Runs with PBE in VASP are used to pin down the biaxial strain in the (0001) plane at which the density of SiC (P6_3mc) equals 3.291 g/cm³, to within 0.010 g/cm³. We can run at -2.4, -1.6, -0.8 and 0 % and at no other settings.

At 0 % the calculation returns 3.172 g/cm³. Current result too low. Physically, stretching a crystal usually lowers its density. That points towards -0.8 %, which returns 3.218 g/cm³. By a linear estimate the target sits at about -2.07 %, so the next run is at the nearest available setting, -2.4 %. Result: 3.314 g/cm³. The target lies between the results at -2.4 % and -0.8 %, so the next run is at -1.6 %, between the two. It gives 3.266 g/cm³. Neither -2.4 % nor -1.6 % is close enough, although 3.291 g/cm³ lies between their results and no setting exists in between. The nearer of the two is -2.4 %, at 3.314 g/cm³. A linear estimate gives roughly -2.02 % for the target.